Locating a specified net spin moment per atom among crystals of space group C2/m

Target: a net spin moment per atom of 0.8 μB, within 0.1 μB, among 10 crystals of space group C2/m. Each candidate is calculated with PBE in CP2K, one after the other. The following table lists the density of states near the Fermi level for each candidate, taken from earlier calculations.

| candidate | DOS within 0.2 eV of the Fermi level (states/eV per atom) |
|---|---|
| Fe2PdPt | 0.90 |
| Co2NiSn2S2 | 0.43 |
| MnFeB8 | 0.12 |
| NiPd | 1.48 |
| HfRuSn2O6 | 0.34 |
| Sr2NbRuO6 | 0.33 |
| FeGe | 0.66 |
| CoCu | 0.94 |
| Co2PdPt | 1.11 |
| LuMnAg2O4 | 0.14 |

Among crystals of space group C2/m, a higher density of states near the Fermi level mostly goes with a larger net spin moment per atom, according to earlier results. This guides the choice of candidates. The first candidate is MnFeB8, with a net spin moment per atom of 0.1 μB. Since the value is below the target, a crystal with a higher density of states near the Fermi level is chosen next. This is FeGe, at 0.66 states/eV per atom, and it gives 0.8 μB. With this value inside the tolerance, the crystal is the one sought, and the workflow finishes after two runs.